Finding a wanted minimum direct gap within crystals of space group R3m

Among 12 crystals of space group R3m, one with a minimum direct gap of 1.01 eV, within 0.08 eV, was sought. Candidates were calculated one after another with PBE+D3 in CP2K 2026.2.

The volume per atom of each candidate was known from earlier calculations and is listed below.

\begin{tabular}{lr}
\hline
candidate & volume per atom (Å³) \\
\hline
LaCuNCl & 23.2 \\
GaInS2 & 24.2 \\
AlGaSbAs & 26.6 \\
MgZn3HgTe5 & 31.1 \\
SiC & 10.4 \\
Ga2TeSe & 28.2 \\
BiSb3S6 & 24.9 \\
GaInSe2 & 27.5 \\
GaInO2 & 15.5 \\
Mg3Zn4O7 & 12.3 \\
InAlSb2 & 32.7 \\
Al2SbP & 24.8 \\
\hline
\end{tabular}

Earlier data on crystals of space group R3m linked a larger volume per atom with a smaller minimum direct gap in most cases. This relation, limited to crystals of space group R3m, directed the search.

First, GaInS2 was calculated. Its minimum direct gap came out as 0.83 eV. Below target, so the search moved to a smaller volume per atom: GaInO2 (15.5 Å³) gave 0.32 eV. Against expectation, GaInO2 moved the result away from the target, showing that the volume per atom did not account for everything. The search continued. Since the value fell short of the target, SiC was chosen for its smaller volume per atom of 10.4 Å³. Its result was 3.24 eV. A straight line through the last two results put the target at a volume per atom of about 14.3 Å³. Of the remaining candidates, Mg3Zn4O7 came nearest (12.3 Å³) and gave 1.06 eV. This was the crystal sought, and the search for 1.01 eV ended after four runs.